Biaxial strain in the (110) plane as a control parameter for the volume per atom of ZnTe (zinc blende)

The question addressed here is the biaxial strain in the (110) plane needed for the volume per atom of ZnTe (zinc blende) to reach 29.13 Å³ within 0.06 Å³. It is answered by PBE calculations run in VASP. Calculations are available only at -3, -2, -1 and 0 %.

Beginning at 0 %, the calculation returns 29.50 Å³. It is known that stretching a crystal usually gives it more volume. Given a result that is too high, the search continued with -1 %, which gave 29.12 Å³. This satisfies the tolerance around the target 29.13 Å³, and the search concludes after two runs. The runs, interpolated, suggest that exactly 29.13 Å³ corresponds to about -0.97 %.